### Which of the crystals of space group P4/mmm has the wanted shear modulus

Goal: a shear modulus of 78.38 GPa, within 3.00 GPa, among 11 crystals of space group P4/mmm. The shear modulus comes from PET-OMat-S calculations in UPET, one candidate at a time.

Below, the candidates are listed with their volume per atom, taken from earlier calculations.

```
candidate,volume per atom (Å³)
Fe3Co2Pd,12.28
Co2NiIr,11.87
TaVRh2,14.79
Fe3Co2Pt,12.32
FeCoNi5Pt,11.58
FeCoNiPt,12.39
BaTi2Sb2S,24.76
Al3RhIr2,13.63
Ba2InAsO6,14.30
CaCdSn2,26.30
FeCoNi2,11.00
```

For crystals of space group P4/mmm, earlier results suggest that a larger volume per atom mostly goes with a lower shear modulus, and the choice of candidates follows this.

CaCdSn2 is calculated first and gives 19.57 GPa. That is too low, so the next candidate should have a smaller volume per atom: TaVRh2, with 14.79 Å³. It gives 88.94 GPa. The result is above the target. I turn to a crystal with a larger volume per atom, BaTi2Sb2S (24.76 Å³), which gives 27.50 GPa. Summary after three runs: the search found no crystal. With 78.38 GPa as the target, the search rule and the results in hand place the wanted volume per atom between 14.79 Å³ and 24.76 Å³, and no remaining candidate has a value there. The closest result was 88.94 GPa, for TaVRh2.